Which of 10 crystals that contain barium has an elastic constant C12 of 132.42 GPa, within 4.00 GPa? To answer this, the elastic constant C12 was calculated one candidate at a time using PBEsol in VASP 6.6.1.

The following table summarises the volume per atom of each candidate as known from earlier calculations.

```
candidate           volume per atom (Å³)
Ba3ZrSn2O9 (P-3m1)                  14.3
Ba2TiO4 (I4/mmm)                    15.2
Ba2ZnMoO6 (Fm-3m)                   13.2
Ba2MnCrO6 (P4/mmm)                  11.9
Ba2CoWO6 (Fm-3m)                    12.9
BaCaC2O6 (R-3m)                     13.9
Ba3HfSn2O9 (P-3m1)                  14.2
BaPdTe (I4_1md)                     28.3
BaCa2Sb2 (P-3m1)                    37.6
BaHI (P4/nmm)                       27.4
```

Earlier results for crystals that contain barium show that those with a larger volume per atom mostly have a lower elastic constant C12, and this trend was used to guide the choice of candidates.

1. Starting with BaCa2Sb2, the elastic constant C12 comes out as 25.77 GPa.
2. The result is too low, which points to a smaller volume per atom. The next candidate is therefore Ba3ZrSn2O9, with a volume per atom of 14.3 Å³, and it gives 91.83 GPa.
3. The value is below the target, so the search moves to a candidate with a smaller volume per atom. This is Ba2MnCrO6, whose volume per atom is 11.9 Å³, and it gives 130.57 GPa.

As this falls within the allowed deviation from 132.42 GPa, this crystal is the one that was sought, and the search stopped here.